## Searching films that contain magnesium for a given ionisation energy

Among 13 films that contain magnesium, I look for one with an ionisation energy of 6.4 eV, allowing 0.1 eV either way. Each candidate is calculated separately with HSE06 in VASP 6.6.1. For the structures themselves I relied on a prior relaxation with PBE. From earlier calculations I already know the band gap of each candidate:

```
candidate	crystal structure	film	band gap (eV)
SrMgTeSe(11-20)	R3m	6.5 Å	2.5
MgCd2O3(11-20)	P3m1	5.2 Å	2.5
Mg4TeSe3(11-20)	R3m	6.5 Å	3.1
Mg2ZnCdO4(11-20)	R3m	4.7 Å	2.4
Mg2ZnO3(001)	Immm	13.6 Å	2.8
MgTe(110)	zinc blende	11.5 Å	3.2
MgCd2Te3(11-20)	P3m1	9.3 Å	2.5
CaMgAl4Si4(11-20)	–	8 Å, Mg at the surface	0.5
MgAl2N2(11-20)	R-3m	7.6 Å	1.2
Mg2Si(110)	–	11 Å, Mg at the surface	0.7
MgZrN2(11-20)	R-3m	6.4 Å	2.6
MgZnO2(11-20)	R3m	8.2 Å	3.4
MgZnSe2(10-10)	P6_3mc	3.6 Å	3.5
```

Within films that contain magnesium, the earlier data show that a larger band gap usually means a higher ionisation energy. This guides which crystal I look at next.

For Mg2Si(110), the first crystal I calculate, the result is 4.2 eV. That is too low, so I turn to a crystal with a larger band gap: Mg4TeSe3(11-20), whose band gap is 3.1 eV. It gives 6.2 eV. Fitting a straight line through the two latest results, I estimate a band gap of about 3.3 eV. No remaining crystal is closer than MgTe(110), with 3.2 eV, which gives 6.4 eV. After three runs, MgTe(110) gives 6.4 eV and so meets the target.